This study searches for the pressure that brings the change in volume per atom of Al2Ga2AsP3 (Pm) to -1.7 %, to within 0.1 %, using PBEsol calculations in VASP. Runs can be performed at 0.5, 1, 1.5 and 2 GPa, and at no settings in between.

We start at 2 GPa, where the calculation yields -2.3 %.

The opening run sat at one end of the available settings, and the value it produced was too low. The remaining candidates all lie on one side, so 1 GPa comes next. Its result is -1.2 %.

A straight line through the last two runs reaches the target at about 1.45 GPa. The nearest available setting is 1.5 GPa, which gives -1.7 %.

At 1.5 GPa, the calculation gives -1.7 %, which meets the target of -1.7 %. In total, three runs were needed.